### Matching a target formation energy within crystals that contain aluminium

Sought is a crystal among 13 crystals that contain aluminium whose formation energy lies within 0.03 eV/atom of -0.30 eV/atom. Calculations use PBEsol in VASP, one candidate after another.

For each candidate, earlier calculations provide the mean nearest-neighbour distance:

| candidate | mean nearest-neighbour distance (Å) |
|---|---|
| Sc2AlGa3P6 (P31m) | 2.3894 |
| Al2In2AsN3 (Cm) | 2.0274 |
| Al6CoCu2Ag (P3m1) | 2.4221 |
| Al3SbAs2 (Cmc2_1) | 2.4964 |
| AlCuTe2 (R3m) | 2.5511 |
| Al6GaSb7 (I-4m2) | 2.6670 |
| Al3Ag5Sb4 (Pmm2) | 2.8448 |
| Al2GaIn2N5 (C2) | 1.9514 |
| AlIn3P4 (P-4m2) | 2.4821 |
| Al3InSb2As2 (Pm) | 2.5352 |
| Sc2AlGa3N6 (Cm) | 1.9513 |
| AlGa3InP5 (R3m) | 2.3698 |
| ScAl2In2N5 (I-4m2) | 2.0080 |

For crystals that contain aluminium, earlier results suggest that a larger mean nearest-neighbour distance mostly comes with a higher formation energy. The candidates are picked with this in mind. Starting with AlCuTe2, the result is -0.23 eV/atom. The result lies above the target, so AlIn3P4, whose mean nearest-neighbour distance is smaller at 2.4821 Å, is tried. It gives -0.29 eV/atom. The search therefore ends here, after two runs, with the crystal that reaches -0.30 eV/atom.